This page records a search for the pressure that brings the mean nearest-neighbour distance of Ga2TeSe (P-6m2) to 2.423 Å (tolerance 0.004 Å), using MACE-MPA-0+D3(BJ) as implemented in MACE 0.3.16. The setting may take the values 0, 2, 4 and 8 GPa and no others.

The first run, at 0 GPa, gives 2.500 Å. The result up to this point is too high. Given that pressure usually brings the atoms closer together, the setting 4 GPa is taken next, and it gives 2.455 Å. The last two runs, joined by a straight line, point to approximately 6.8 GPa. At 8 GPa, the closest available setting, the value is 2.422 Å. This result is close enough to the target, within the stated tolerance, and the search ends at this point.

The runs described above are listed below in the order in which they were carried out.

| pressure (GPa) | mean nearest-neighbour distance (Å) |
|---|---|
| 0 | 2.500 |
| 4 | 2.455 |
| 8 | 2.422 |